For HfTiNbN3 (P-3m1), we vary the strain along [0001] under uniaxial stress until the density matches 9.172 g/cm³ to within 0.009 g/cm³, calculated with PET-OMat-S in UPET 0.3.1. Runs can be carried out only at -3, -1.5, 0, +1.5 and +3 %, with no intermediate settings.

The first run, at 0 %, gives 9.260 g/cm³. +3 % is chosen next because the value is too high and stretching a crystal usually lowers its density. This run gives 9.174 g/cm³. No further adjustment is required, as this result meets the tolerance.